**Finding the thickness of a film with (11-20) faces that gives Re (hcp) the wanted mean nearest-neighbour distance**

Goal: find the thickness of a film with (11-20) faces that brings the mean nearest-neighbour distance of Re (hcp) to 2.6213 Å within 0.0070 Å, using PET-MAD-S 1.6 calculations in UPET. Only the following settings can be run: 4.1, 6.9, 9.6 and 12.4 Å.

Starting point: 4.1 Å, with a result of 2.4799 Å. I began at one end of the available settings. The value was too low, so the only settings left to try were on one side, and I continued with 9.6 Å. It gave 2.5800 Å.

Closer, but still short of the target. Going further, to 12.4 Å, gives 2.6177 Å. That is within tolerance, so I stopped there.